The question is what strain along [100] under uniaxial stress brings the volume per atom of MoSi2C3 (Imm2) to 11.38 Å³, give or take 0.01 Å³. It is settled by PBE calculations in GPAW. Calculations are limited to -2.25, -1.5, -0.75 and 0 %.

The first run, at -1.5 %, gives 11.27 Å³. The value so far is too low. Since stretching a crystal usually gives it more volume, the next setting is -0.75 %, on the side this points to. It gives 11.32 Å³. Drawing a straight line through the last two results puts the target near +0.15 %. At 0 %, the nearest available, the value is 11.38 Å³. This is close enough, and the search ends.